# Finding the biaxial strain in the (0001) plane that gives GaIn3O6 (R3) a chosen mean nearest-neighbour distance

The aim is to find the biaxial strain in the (0001) plane that gives GaIn3O6 (R3) a mean nearest-neighbour distance of 2.0621 Å, to within 0.0010 Å. Runs with PBEsol in Quantum ESPRESSO 7.5 settle the question. Runs are available only at the following settings: -1.5, -0.75, 0, +0.75 and +1.5 %.

The first run, at 0 %, gives 2.0468 Å. Going to +1.5 % is the natural next step, because the value is too low and stretching a crystal usually moves its atoms apart. The run at +1.5 % gives 2.0614 Å. This is close enough to 2.0621 Å, so no further runs are needed.